### Tuning the uniaxial stress of ZrTiO4 (Cm) by adjusting the strain along [010] under uniaxial stress

This search looks for the strain along [010] under uniaxial stress that brings the uniaxial stress of ZrTiO4 (Cm) to -3.911 GPa, with a tolerance of 0.400 GPa, using rigid-ion Morse calculations run in LAMMPS. We were able to run the calculations at -1.6, -0.8, +0.8 and +1.6 %, and at no other settings.

A first calculation at -0.8 % gives a value of -2.117 GPa. With the value too high, the choice of the next setting follows from the fact that more stretching needs more tensile stress. Accordingly, -1.6 % is tried next, and it yields -4.083 GPa.

This lies within the tolerance, which completes the search. For reference, interpolation between the runs gives about -1.530 % as the setting for exactly -3.911 GPa.